Which of 8 crystals that contain gallium has a bulk modulus of 71.4 GPa, within 6.0 GPa, is determined by calculating the bulk modulus for one candidate at a time with PBEsol in VASP 6.6.1. Listed below is the mean nearest-neighbour distance of every candidate, as known from earlier calculations.

```
candidate           structure  mean nearest-neighbour distance (Å)
Al2GaIn2Sb5               R3m                                 2.69
Al3GaSb4                 Amm2                                 2.66
ScGaAg2               Heusler                                 2.81
AlGaCo           half-Heusler                                 2.42
Al3GaSb2As2              Cmm2                                 2.53
Ga3AsN2                  Imm2                                 2.04
GaBN2                   P-4m2                                 1.70
LaGaO3       cubic perovskite                                 2.09
```

For crystals that contain gallium, earlier results indicate that the bulk modulus is mostly lower where the mean nearest-neighbour distance is larger. Candidates are chosen accordingly.

A value of 53.4 GPa is calculated for the first candidate, Al3GaSb4.

A smaller mean nearest-neighbour distance is sought because the last value is too low. The candidate Al3GaSb2As2 (2.53 Å) is taken and gives 61.1 GPa.

A straight-line estimate through the last two results gives a mean nearest-neighbour distance of about 2.36 Å. The nearest remaining candidate, AlGaCo at 2.42 Å, yields 128.6 GPa.

No crystal was found. The mean nearest-neighbour distance sought was narrowed to the range from 2.42 Å to 2.53 Å by the results and the guiding rule, and no untried candidate falls within it. The closest value, 61.1 GPa, was recorded for Al3GaSb2As2.